The question was which of 11 crystals of the Cu3Au type that contain iridium had a lattice parameter a of 3.9266 Å, within 0.0040 Å. The lattice parameter a was calculated with MACE-MPA-0 in MACE, one candidate at a time.

The mean atomic mass of each candidate was already known and is listed in the following table.

| candidate | mean atomic mass (u) |
|---|---|
| NbIr3 | 167.39 |
| ZrIr3 | 166.97 |
| TaIr3 | 189.40 |
| AgIr3 | 171.13 |
| Ir3W | 190.12 |
| CrIr3 | 157.16 |
| AlIr3 | 150.91 |
| PtIr3 | 192.94 |
| PdIr3 | 170.77 |
| VIr3 | 156.90 |
| NiIr3 | 158.84 |

The selection was guided by earlier results for crystals of the Cu3Au type that contain iridium, in which the lattice parameter a was mostly larger where the mean atomic mass was higher.

1. A first calculation, for PdIr3, gave a lattice parameter a of 3.8720 Å.
2. Too low a value led to TaIr3, whose mean atomic mass of 189.40 u was higher. The calculation gave 3.9249 Å.

This crystal matched the target, and the search was complete after two runs.